Finding the biaxial strain in the (001) plane that gives Fe2Co3Ni3 (P4mm) a chosen density

This section finds the biaxial strain in the (001) plane at which Fe2Co3Ni3 (P4mm) has a density of 8.905 g/cm³, within 0.020 g/cm³. The runs use PBEsol in VASP 6.6.1. Runs are available only at -3, -1.5, 0, +1.5 and +3 %.

Starting at 0 %, the value is 9.114 g/cm³. The result so far is too high. Since stretching a crystal usually lowers its density, the next setting is +3 %. It gives 8.919 g/cm³. At +3 %, the value is 8.919 g/cm³. This meets the target.